# PtBi2 (Pa-3): share of Bi replaced by Sb required for a target formation energy

Calculations with PET-OMat-S in UPET serve to find the share of Bi replaced by Sb at which the formation energy of PtBi2 (Pa-3) equals -0.2072 eV/atom within 0.0050 eV/atom. Runs could be performed at 0, 12.5, 62.5, 87.5 and 100 % and at no other settings.

The initial run at 0 % yields -0.1965 eV/atom. The value from the first run, made at an extreme setting, exceeds the target. With the search thus confined to one side, 62.5 % follows and gives -0.3480 eV/atom. The target lies between the results at 0 % and 62.5 %, so the next run is at 12.5 %, between them. It gives -0.2236 eV/atom. The target of -0.2072 eV/atom lies between the results for the neighbouring settings 0 % and 12.5 %, yet neither comes within the tolerance. The closer is 0 %, with -0.1965 eV/atom, and a straight line between the two results reaches the target at about 5 %.